## Locating the biaxial strain in the (100) plane at which Ta3NbO10 (Cm) reaches the wanted band gap

We look for the biaxial strain in the (100) plane that gives Ta3NbO10 (Cm) a band gap of 2.056 eV, to within 0.020 eV, using PBEsol in VASP 6.6.1. The setup allows runs at -1.5, -0.75, 0, +0.75 and +1.5 % and at no other settings.

Starting point 0 %. Result: 1.879 eV. That is too low, and one run does not show which way to go. A second run at -1.5 % gives 2.232 eV. From the last two runs a straight line gives roughly -0.75 %. We take -0.75 % as the nearest setting. Result: 2.069 eV. The value is close enough to 2.056 eV, so the search closes after three runs.

All runs so far appear here in order:

| strain (%) | band gap (eV) |
|---|---|
| 0 | 1.879 |
| -1.5 | 2.232 |
| -0.75 | 2.069 |